Screening crystals that contain aluminium for a target maximum zone-centre phonon frequency without LO shift

To find a maximum zone-centre phonon frequency without LO shift of 378.01 cm⁻¹ within 20.00 cm⁻¹ among 13 crystals that contain aluminium, candidates are calculated one at a time with PBE in the unnamed code. Previously calculated bulk moduli of the candidates are given in the table below.

```
candidate                  bulk modulus (GPa)
Al3InO6 (R3)                              200
YSc3AlN5 (R3m)                            193
YAlIn2N4 (I4/mmm)                         166
Al2PN (P3m1)                              111
Al2Ga3SbAs4 (R3m)                          59
Al3GaS6 (R3)                               93
TiAl2GaSb4 (P-4m2)                         47
YAlO3 (Imma)                              185
Al2GaTlSb4 (P-4m2)                         42
YScAlBiO6 (R3)                            146
AlGaO3 (cubic perovskite)                 164
Al6CuPt2 (I4/mmm)                         116
AlGaIn5N7 (R3m)                           134
```

Earlier results for crystals that contain aluminium show that those with a higher bulk modulus mostly have a higher maximum zone-centre phonon frequency without LO shift, which guides the choice.

YAlIn2N4 comes first and gives 578.15 cm⁻¹.

Too high. The next candidate has a lower bulk modulus: Al2PN, at 111 GPa, gives 629.47 cm⁻¹.

Against the rule of thumb, Al2PN moved the result away from the target. The bulk modulus is evidently not the only factor, and the search goes on. Since the result is too high, we turn to a lower bulk modulus and take Al2GaTlSb4 (42 GPa). It gives 307.30 cm⁻¹.

A straight line through the last two points gives a bulk modulus of about 57 GPa. We take Al2Ga3SbAs4, whose bulk modulus of 59 GPa is nearest among those left, and obtain 349.23 cm⁻¹.

The value falls short of the target, so Al3GaS6, with a higher bulk modulus of 93 GPa, comes next and gives 385.06 cm⁻¹.

This result is within tolerance of the target, so this is the crystal sought.